From 14 crystals of the Cu3Au type, a crystal with a linear thermal expansion coefficient at 300 K of 6.68 ×10⁻⁶/K, within 0.60 ×10⁻⁶/K, was sought. Each candidate was calculated individually with PBEsol in Quantum ESPRESSO. Earlier calculations had given the bulk modulus of every candidate. These values are collected in the following table.

| candidate | bulk modulus (GPa) |
|---|---|
| ZrAl3 | 109.3 |
| Cu3Pd | 182.8 |
| La3Y | 32.2 |
| ScPd3 | 169.7 |
| CaLa3 | 26.3 |
| SrCa3 | 16.0 |
| TiIr3 | 326.1 |
| AlCu3 | 154.0 |
| InAu3 | 142.8 |
| YPb3 | 56.7 |
| LaIn3 | 59.1 |
| Sr3Ca | 13.4 |
| Pd3Pb | 161.5 |
| TaIr3 | 357.6 |

For crystals of the Cu3Au type, previous results indicated that a higher bulk modulus was mostly accompanied by a smaller linear thermal expansion coefficient at 300 K. This trend was used to choose the next candidate.

The search began with YPb3, which gave 19.66 ×10⁻⁶/K. The next candidate, TiIr3, was chosen for its higher bulk modulus of 326.1 GPa, because the previous value was too high. It gave 6.54 ×10⁻⁶/K. This crystal was therefore the one sought, and the search ended.